Which of 12 crystals that contain tellurium has a band gap of 1.700 eV, within 0.070 eV? To find out, I calculated the band gap with PBEsol+D3(BJ) in GPAW 26.7.0 for one candidate after another. Before these calculations, the crystal structures were relaxed with r2SCAN.

Each candidate is listed below with its mean atomic mass, known in advance.

| candidate | structure | mean atomic mass (u) |
|---|---|---|
| Cd2TeSe | I-42d | 108 |
| ZnHg5Te6 | I222 | 153 |
| Ag2HgSnTe4 | I-42m | 131 |
| Mg2ZnHgTe3S | Pmm2 | 91 |
| AgSbTe2 | R-3m | 121 |
| Mg4Te2SeS | P-42m | 58 |
| HgCdTe2 | P-4m2 | 142 |
| Ag2HgSnTe4 | Pmm2 | 131 |
| Zn5PbTe6 | P3m1 | 108 |
| AlInAg2Te4 | I-4 | 108 |
| CdCu2SiTe4 | I-42m | 97 |
| Be2TeSe | I-42d | 56 |

In my earlier results for crystals that contain tellurium, those with a higher mean atomic mass mostly have a smaller band gap. I used this to guide the choice, but only within crystals that contain tellurium.

I started with HgCdTe2, whose band gap came out as 0.000 eV. The result was below the target, so the next run was Mg2ZnHgTe3S, with its lower mean atomic mass of 91 u. It gave 0.555 eV. To bring the value up, I turned to a crystal with a lower mean atomic mass. That was Mg4Te2SeS, at 58 u, which gave 1.693 eV. That matches the target of 1.700 eV within the tolerance, which makes this crystal the one sought. The search took three runs.